**A search among crystals of four elements for a prescribed mean nearest-neighbour distance**

Sequential CHGNet 0.3.0 calculations in the chgnet package are used to identify, among 11 crystals of four elements, a crystal with a mean nearest-neighbour distance of 2.159 Å within 0.040 Å. The following table lists the known mean atomic mass of each candidate.

<table>
<tr><th>candidate</th><th>mean atomic mass (u)</th></tr>
<tr><td>MnFe2BiO6 (R3)</td><td>47.16</td></tr>
<tr><td>Ba2NbBiO6 (P4/mmm)</td><td>67.25</td></tr>
<tr><td>Li2Ni3SbO8 (R-3m)</td><td>31.41</td></tr>
<tr><td>Na2NbOsO6 (R-3)</td><td>42.51</td></tr>
<tr><td>ZrTi3Si2Ge2 (Pm)</td><td>54.53</td></tr>
<tr><td>Ge2BiSbTe5 (Cm)</td><td>123.78</td></tr>
<tr><td>Cs2SnPbBr6 (P4/mmm)</td><td>107.12</td></tr>
<tr><td>BaAl2B2O7 (R32)</td><td>27.08</td></tr>
<tr><td>InFe2BiO6 (R3)</td><td>53.15</td></tr>
<tr><td>LuVPb2O6 (P4/mmm)</td><td>73.63</td></tr>
<tr><td>Ba2VSbO6 (P4/mmm)</td><td>54.34</td></tr>
</table>

Previous results for crystals of four elements establish a tendency for the mean nearest-neighbour distance to be larger where the mean atomic mass is higher. The search makes use of this.

For Na2NbOsO6, the first candidate, the calculated mean nearest-neighbour distance is 2.055 Å.

The result is too low. Next is a crystal with a higher mean atomic mass: MnFe2BiO6, with 47.16 u. It gives 2.040 Å.

The rule of thumb fails for MnFe2BiO6, showing that mean atomic mass is an incomplete guide. Further candidates are evaluated. As the result lies below the target, ZrTi3Si2Ge2 is chosen next for its higher mean atomic mass of 54.53 u. It yields 2.560 Å.

A linear estimate in mean atomic mass gives about 48.85 u. The best match left is InFe2BiO6 (53.15 u), with 2.056 Å.

The last value lies below the target. Moving to a higher mean atomic mass, Ba2VSbO6 (54.34 u) is calculated, and 2.177 Å is obtained.

The crystal therefore matches the target of 2.159 Å within tolerance, after five runs.